# Notes on pressure and the target maximum zone-centre phonon frequency without LO shift of ThRh2 (P6_3/mmc)

Goal for ThRh2 (P6_3/mmc): find the pressure that gives a maximum zone-centre phonon frequency without LO shift of 163.0 cm⁻¹, to within 1.0 cm⁻¹. Runs are done in UPET at the PET-OMat-S level. We can set up runs at 0, 1.5, 3, 4.5 and 6 GPa and at no other setting.

Run 1, at 0 GPa, yields 143.9 cm⁻¹. Too low on the first run, which already used an extreme setting. The remaining choices all lie on one side. Trying 1.5 GPa: 148.4 cm⁻¹. On a linear estimate the target lies at about 6.4 GPa. The closest setting that can be run is 6 GPa: 163.3 cm⁻¹. That is within the tolerance of the target, so the search stops here.

For reference, here is the full list of runs so far, oldest first.

```
pressure (GPa)	max. phonon at Γ, no LO shift (cm⁻¹)
0	143.9
1.5	148.4
6	163.3
```